To find which of 12 films that contain tin reaches a work function of 4.584 eV within 0.050 eV, the candidates are calculated one after another with GPAW 26.7.0 at the PBEsol level.

Earlier calculations provide the mean nearest-neighbour distance for every candidate, as summarised below.

```
candidate         crystal structure                     film  mean nearest-neighbour distance (Å)
CdSnTe2(11-20)                 R-3m                    6.5 Å                                2.900
Na2AlSi2Sn(100)                   –   8 Å, Sn at the surface                                2.719
Ir2SnO6(001)                      –  10 Å, Sn at the surface                                1.959
BaGa4Sn(11-20)                 P3m1                    4.8 Å                                2.773
Fe5Ge3Sn2(10-10)                  –   7 Å, Sn at the surface                                2.433
Si2Ge2SnC(100)                I-4m2                    5.5 Å                                2.229
Cu6RhSn(0001)                     –   8 Å, Rh at the surface                                2.569
MnRh2Sn(110)                Heusler                    6.6 Å                                2.614
SiSn3(110)                    I-42d                    5.6 Å                                2.851
Pt4Si2GeSn(001)                   –   7 Å, Sn at the surface                                2.426
CuAgSn(100)                  I4/mmm                    8.2 Å                                2.626
ScSn3(0001)                P6_3/mmc                    8.4 Å                                3.059
```

Earlier results for films that contain tin point to a common trend: where the mean nearest-neighbour distance is larger, the work function is mostly smaller. This relation guided the choice of candidates.

Beginning with Ir2SnO6(001), one obtains a work function of 4.756 eV. As the result exceeds the target, the search turns to a crystal with a larger mean nearest-neighbour distance, namely Pt4Si2GeSn(001) (2.426 Å), and obtains 4.705 eV. Because the last value is too high, Cu6RhSn(0001) is chosen next for its larger mean nearest-neighbour distance of 2.569 Å, yielding 4.926 eV. That Cu6RhSn(0001) moves the result away from the target shows the limits of the rule of thumb, since the mean nearest-neighbour distance is not all that counts. As the result exceeds the target, the search turns to a crystal with a larger mean nearest-neighbour distance, namely BaGa4Sn(11-20) (2.773 Å), and obtains 3.651 eV. A straight line through the last two results puts the target at a mean nearest-neighbour distance of about 2.624 Å. Of the remaining candidates, CuAgSn(100) comes nearest with 2.626 Å, and it gives 4.407 eV. The linear estimate points to a mean nearest-neighbour distance of about 2.592 Å, and among the crystals still available MnRh2Sn(110), at 2.614 Å, lies closest. It gives 4.592 eV. This value matches the target of 4.584 eV within the tolerance, so this crystal is the one sought.